# The lattice parameter a of YMg3Si2 (P6/mmm) as a function of pressure

Goal: a lattice parameter a of 5.7652 Å for YMg3Si2 (P6/mmm), within 0.0040 Å, by choice of pressure. The runs are done with PET-MAD-S 1.6 in UPET. Only the settings 0, 0.5, 1 and 1.5 GPa are available for runs.

Starting at 0 GPa gives 5.7948 Å. So far the result is too high. We know that pressure usually shortens the lattice parameters. This points to 0.5 GPa as the next setting, which gives 5.7756 Å.

A straight line through the last two points hits the target at about 0.77 GPa. At 1 GPa, the closest available, we obtain 5.7569 Å. Both neighbouring settings, 0.5 GPa and 1 GPa, miss the tolerance, although the target of 5.7652 Å lies between their results. The search therefore reports 1 GPa as the closest, with 5.7569 Å. Interpolating linearly between the two results gives an estimate of about 0.78 GPa.